Selection from crystals that contain cadmium by shear modulus

The task is to find, among 9 crystals that contain cadmium, a crystal with a shear modulus of 32.4 GPa, within 0.8 GPa. Candidates are calculated one at a time with PET-OMat-S in UPET 0.3.1. The table lists the volume per atom of the candidates, as obtained in earlier calculations.

```
candidate,structure,volume per atom (Å³)
Cd5Te4Se,Imm2,34.98
BeCd5Te4Se2,P3m1,31.83
CdAg2SiTe4,Aem2,32.81
Cd3Hg2SeS4,R3m,27.21
Cd2Fe3Ni3C2,P4mm,11.53
Cd4Se3S,P3m1,28.94
LiCdAgSiSe4,I-4,25.46
Cd6TeS5,P3m1,27.70
MgZn3Cd2O6,Cm,13.78
```

Earlier results for crystals that contain cadmium show that a larger volume per atom mostly comes with a lower shear modulus. This trend guides the choice of candidates. First, Cd2Fe3Ni3C2 is calculated. Its shear modulus is 68.0 GPa. This is above the target, so the next candidate has a larger volume per atom: Cd6TeS5, with a volume per atom of 27.70 Å³. It gives 16.4 GPa. The linear estimate from the last two results is a volume per atom of about 22.69 Å³. LiCdAgSiSe4, with 25.46 Å³, is the nearest remaining candidate. Its result is 16.4 GPa. The result is too low. The next candidate, MgZn3Cd2O6, has a smaller volume per atom (13.78 Å³) and gives 32.6 GPa. The search ends here, since this crystal meets the target within the tolerance.